Search for a target minimum direct gap among crystals of space group I-4

Among 12 crystals of space group I-4, a crystal with a minimum direct gap of 2.22 eV, within 0.10 eV, was sought by calculating the minimum direct gap of one candidate after another with HSE06 in the unnamed code. The crystal structures used in these calculations had previously been relaxed with r2SCAN.

The mean atomic mass of each candidate is already known and is listed in the following table.

| candidate | mean atomic mass (u) |
|---|---|
| ZnCu2GeS4 | 49.17 |
| GaCuHg2S4 | 82.84 |
| ZnBeGe2N4 | 34.46 |
| AgGeBO4 | 36.47 |
| ZnAg2GeTe4 | 108.02 |
| ZnAu2SiSe4 | 100.41 |
| GaAuSnS4 | 73.38 |
| TiSnS4 | 49.14 |
| LaYV2O8 | 38.14 |
| BeAg2SnS4 | 58.96 |
| MgCu2SnS4 | 49.79 |
| MgCdGe2P4 | 50.73 |

Among crystals of space group I-4, a higher mean atomic mass has in earlier results mostly gone with a smaller minimum direct gap, which served as a guide in choosing the next candidate.

The search begins with ZnCu2GeS4, which gives 1.91 eV. Too low a value calls for a lower mean atomic mass, so LaYV2O8, with 38.14 u, follows and gives 4.53 eV. According to a linear estimate, the target corresponds to a mean atomic mass of about 47.86 u. The candidate closest to this among those left is TiSnS4 (49.14 u), with a result of 2.26 eV. Its result meets the target of 2.22 eV within the tolerance, which identifies it as the crystal sought.